Target: a Debye temperature of 221.4 K, within 7.0 K. Candidates: 12 crystals that contain zinc. Method: PET-MAD-S 1.6+D3(BJ) in UPET, one candidate per run.

Earlier calculations provide these mean nearest-neighbour distances for the candidates:

```
candidate   structure  mean nearest-neighbour distance (Å)
ZnAlInS4          I-4                                2.302
Zn2GaCuS4       I-42m                                2.292
ZnCd4Te4Se      I-4m2                                2.719
ZnSe              R3m                                2.439
ZnTe              R3m                                2.627
ZnCdSb3I           Cc                                2.703
Mg2ZnCdTe4      P-4m2                                2.732
ZnCd2Te3       Cmc2_1                                2.693
ZnCd2Te3           Cm                                2.708
BaZnPF         P4/nmm                                2.543
ZnS               R3m                                2.322
Mg2Zn3SeS4        R3m                                2.364
```

In earlier results for crystals that contain zinc, those with a larger mean nearest-neighbour distance mostly have a lower Debye temperature. The choice of candidate follows this trend. First calculated is ZnCd2Te3 (Cm): 174.6 K. Since the result lies below the target, ZnTe comes next, with a smaller mean nearest-neighbour distance of 2.627 Å. Its value is 224.3 K. That matches the target of 221.4 K, so this is the crystal sought. The search ends after two runs.